**Target in-plane stress for W4Se5S3 (Pm): a search over biaxial strain in the (001) plane**

The aim of this search is to find the biaxial strain in the (001) plane at which the in-plane stress of W4Se5S3 (Pm) reaches 3.98 GPa, within 0.40 GPa. Each setting is checked by a calculation with PET-MAD-S 1.6+D3(BJ) in UPET 0.3.1. Calculations are limited to a fixed set of settings, namely -1.6, -0.8, +0.8 and +1.6 %.

At -0.8 %, the starting point, the result is -2.14 GPa. It is known that more stretching needs more tensile stress. With the value so far too low, the workflow continues on the side this indicates and calculates +1.6 %, which yields 4.09 GPa. The result is within the tolerance, so the workflow accepts it and stops the search.